## A worked example: screening crystals of four elements by mean nearest-neighbour distance

The task is to pick, from 11 crystals of four elements, a crystal whose mean nearest-neighbour distance is 3.2093 Å, give or take 0.0400 Å. Each candidate is calculated in turn with MACE-MPA-0, using MACE 0.3.16.

The following table gives the mean atomic mass of each candidate. These values are known before the search begins.

```
candidate,structure,mean atomic mass (u)
SrPd2AsP,I4mm,81
Hf2TaC2N,P-3m1,96
CsSnPbI5,Fmmm,137
Sr2Zr2TeSe5,Amm2,88
TiTaNb2C4,P2/m,58
MnFe4CoNi2,P4/mmm,57
NiPd2PtSi4,Pm,72
TaCo5CuRu,Pmm2,80
Ba2FeMoSe6,I4/m,90
Li2ReMoO6,R-3,39
YAl2GaO6,R32,31
```

When we choose among the candidates, a pattern from earlier results helps. In crystals of four elements, those with a higher mean atomic mass mostly also have a larger mean nearest-neighbour distance. First we take Hf2TaC2N, for which the mean nearest-neighbour distance is 2.2619 Å. Too low. So the next pick has a higher mean atomic mass. CsSnPbI5, with 137 u, gives 3.1880 Å. This lies close enough to 3.2093 Å, so the search ends with this crystal after two runs.